For BN (wurtzite), which strain along [0001] under uniaxial stress brings the phonon-limited hole mobility at 300 K along the stress to 361.8 cm²/(V s), within 10.0 cm²/(V s)? We calculate it with PBEsol, using Quantum ESPRESSO. The mobility also draws on other calculations: HSE06 bands from VASP, and GGA electron–phonon couplings from Quantum ESPRESSO. The settings we can actually compute are 0, +1.2, +2.4 and +3.6 %, and no others.

We start at +1.2 % and get 270.7 cm²/(V s). Too low, and with a single point the direction is unclear. A second run at 0 % gives 361.1 cm²/(V s). The result matches 361.8 cm²/(V s) within the tolerance, which ends the search after two runs.